### A crystal with a given effective electron mass among crystals of four elements

The task is to find, among 10 crystals of four elements, a crystal whose effective electron mass is 1.038 mₑ within 0.040 mₑ. Each candidate is calculated in turn with r2SCAN+SOC, using the unnamed code.

Before the search, the band gap of each candidate is known from previous calculations, as listed below.

| candidate | band gap (eV) |
|---|---|
| BaHf2PbO6 (P4/mmm) | 3.14 |
| Al3AgAs2Se2 (P-4m2) | 1.60 |
| TiSnPb2O6 (Fm-3m) | 2.81 |
| ZnCd2HgSe4 (Cm) | 0.58 |
| Sr2LiReO6 (Fm-3m) | 2.11 |
| Ba2HfPbO6 (P4/mmm) | 0.83 |
| CdHgSnSe3 (P3m1) | 0.51 |
| MgPb5Te3Se3 (P3m1) | 0.56 |
| ZnPbSeS (R3m) | 0.99 |
| WMoSn2O10 (Pm) | 1.54 |

For crystals of four elements, earlier results link band gap and effective electron mass: where the band gap is larger, the effective electron mass is mostly larger. This trend guides the choice.

For the first candidate, Ba2HfPbO6, the result is 0.216 mₑ. Too low, so we move to a larger band gap. For TiSnPb2O6, with 2.81 eV, the result is 0.310 mₑ. The result is too low. With a larger band gap of 3.14 eV, BaHf2PbO6 is next and gives 1.043 mₑ. The match is within the tolerance, so the search over crystals is complete.